### Finding the pressure at which Cs4TiGeCl12 (R-3m) reaches a set band gap

Aim of these runs: find the pressure at which the band gap of Cs4TiGeCl12 (R-3m) comes to 2.220 eV within 0.010 eV. Method: PBE, program: the unnamed code. The settings available to me are 0, 2, 4 and 8 GPa, and no others.

Run 1, at 0 GPa, gives 2.281 eV.

The first run already sat at an end of the available settings and gave a value that is too high. Only one direction is left to try. I took 2 GPa, which gives 2.214 eV.

That is inside the tolerance, and I need no further runs.

From interpolation between the runs, 2.220 eV itself would fall at about 1.82 GPa.